Here the search runs over 10 crystals that contain silicon, seeking a maximum instantaneous d-shell moment of 0.99 μB within 0.03 μB. We compute one candidate at a time, with PBEsol+DMFT in w2dynamics. Note for reference: the atomic positions and cells were relaxed with r2SCAN before these calculations were run. DMFT describes the paramagnet at 600 K. The following table collects the maximum lasting d-shell moment of the candidates, as found in earlier calculations.

```
candidate    structure  max. lasting moment of a d shell (μB)
Co3PtSi4            R3                                    0.1
Ti2MoSi4Ge2       C222                                    0.1
NbWSi2C4          P3m1                                    0.1
Ni2PtSi4          R-3m                                    0.0
Ni4Si5Ge3        P-43m                                    0.0
ZrTa2NbSi2        Fmm2                                    0.1
TiPtSiGe        Pmn2_1                                    0.1
TiFe2Si        Heusler                                    0.0
CoSi              Pnma                                    0.2
Mn2SiGe           P2_1                                    1.2
```

Among crystals that contain silicon, a larger maximum lasting d-shell moment has mostly gone together with a larger maximum instantaneous d-shell moment in earlier results, and we use this to choose.

1. We start with CoSi, whose maximum instantaneous d-shell moment comes out as 1.34 μB.
2. The value exceeds the target, so we turn to a crystal with a smaller maximum lasting d-shell moment. For Ni2PtSi4, at 0.0 μB, the result is 0.97 μB.

That matches 0.99 μB within the tolerance, so this crystal is the one sought, found after two runs.